This search concerns WMoSe2S2 (single layer): which biaxial strain in its plane gives a minimum direct gap of 1.620 eV, within 0.020 eV? Each run is a GFN1-xTB calculation in tblite. The settings available for the runs are 0, +0.8, +1.6 and +3.2 %, and no others.

The first run, at +1.6 %, gives 1.514 eV. Too low so far. To learn which way to move, we add a run at +0.8 %, which gives 1.614 eV. The run at +0.8 % gives 1.614 eV, which meets the target of 1.620 eV. The search ends here after two runs.